The aim is to find, among 13 crystals with the cubic perovskite structure, one with a refractive index of 2.214 within 0.040. Candidates are calculated one by one using PBEsol in VASP.

Each candidate's minimum direct gap has already been calculated. The values are summarised in the table below.

| candidate | minimum direct gap (eV) |
|---|---|
| NaMgF3 | 6.462 |
| BaNaF3 | 6.091 |
| SrZrO3 | 3.562 |
| RbZnF3 | 5.102 |
| PbZrO3 | 2.355 |
| SrSnO3 | 2.156 |
| NaZnF3 | 5.329 |
| BaLiH3 | 2.500 |
| LuGaO3 | 3.774 |
| KBaF3 | 4.395 |
| CaTiO3 | 2.308 |
| CaZrO3 | 3.568 |
| BaZrO3 | 3.350 |

For crystals with the cubic perovskite structure, earlier calculations indicate that a lower refractive index mostly accompanies a larger minimum direct gap. The candidates are ranked accordingly.

We begin with NaZnF3, which gives 1.500. As the value falls short of the target, a crystal with a smaller minimum direct gap is chosen next. This is PbZrO3, at 2.355 eV, and the result is 2.637. A straight line through the last two results puts the target at a minimum direct gap of about 3.461 eV. Of the remaining candidates, SrZrO3 comes closest (3.562 eV), and it gives 2.154. The last two results, joined by a straight line, indicate a minimum direct gap of around 3.412 eV. The closest candidate still available is BaZrO3 (3.350 eV). Its result is 2.224. With this result inside the tolerance, the crystal sought has been found.